## Which pressure brings Ti2AlO4 (spinel) to the wanted change in volume per atom

The question was at which pressure the change in volume per atom of Ti2AlO4 (spinel) reaches −3.599 %, within 0.300 %. I answered it with PET-OMat-S calculations in UPET. Runs are possible at 3, 6, 9 and 12 GPa and at no setting in between.

First I tried 3 GPa and got −1.468 %. After the first result came back too high at an end of the range, the search could only go one way. 6 GPa was next in line and returned −2.821 %. Going by a straight line through the last two points, about 7.7 GPa should hit the target. The nearest setting, 9 GPa, gave −4.105 %. Neither of the adjacent settings 6 GPa and 9 GPa gets within the tolerance, although −3.599 % lies between what they give. The best of them is 9 GPa, with −4.105 %. By linear interpolation the target would be reached at about 7.8 GPa, which is not one of the available settings.